### Which of the crystals of three elements has the wanted net spin moment per atom

From 11 crystals of three elements, find one with a net spin moment per atom of 0.37 μB, to within 0.02 μB. Candidates are calculated singly with LDA in FLEUR. The crystal structures were relaxed beforehand with another method, rVV10. Known densities of states near the Fermi level of the candidates, from earlier calculations, are listed below.

| candidate | structure | DOS within 0.2 eV of the Fermi level (states/eV per atom) |
|---|---|---|
| CrGa2S4 | P-3m1 | 0.6 |
| Re2TeS3 | P3m1 | 0.9 |
| MnGa2S4 | P-3m1 | 0.3 |
| Ga2CoS4 | P-3m1 | 0.3 |
| TiTeS | P-6m2 | 0.8 |
| In3Co2Au3 | P3m1 | 0.7 |
| VSnS4 | P-3m1 | 0.4 |
| ReSbBr | P-6m2 | 1.1 |
| V2Ge2Te5 | P-3m1 | 0.9 |
| HfVS4 | P-3m1 | 0.3 |
| ReTeSe | P-3m1 | 1.1 |

For crystals of three elements, earlier results suggest that a higher density of states near the Fermi level mostly comes with a smaller net spin moment per atom. The candidates are picked with this in mind. First comes TiTeS. Its net spin moment per atom is 0.01 μB. The result lies below the target, so MnGa2S4, whose density of states near the Fermi level is lower at 0.3 states/eV per atom, is tried. It gives 0.68 μB. Since the value is too high, the search moves to a higher density of states near the Fermi level. The choice is In3Co2Au3 (0.7 states/eV per atom), which gives 0.36 μB. Match found. The search is complete after three runs.